At which strain along [11-20] under uniaxial stress does the volume per atom of BeTe (wurtzite) come to 22.597 Å³, to within 0.008 Å³? Calculations with PBE+SOC in SIESTA are used to find out. Only the settings -0.75, 0, +0.75 and +1.5 % can be run.

The search starts at 0 %, with a result of 22.519 Å³. Stretching a crystal usually gives it more volume, and the value so far is too low. The next run accordingly uses +1.5 % and yields 22.628 Å³. A linear estimate from the last two points puts the target near +1.07 %. The run at +0.75 %, the closest available setting, gives 22.593 Å³. This is within the tolerance, and the search ends.